For LiNiO2 (R-3m), the aim is an in-plane stress of −4.760 GPa, within 0.500 GPa, and the biaxial strain in the (0001) plane needed for it is sought through calculations with PBE in VASP 6.6.1. Runs could be performed at -1.5, -0.75, +0.75 and +1.5 % and at no other settings.

The search begins at −0.75 %, which gives −2.465 GPa. The value so far was too high. Since more stretching needs more tensile stress, the next run moved to −1.5 %, which gave −5.052 GPa. That result is within the tolerance, and no further runs were needed. For exactly −4.760 GPa, interpolation between the runs suggests about −1.415 %.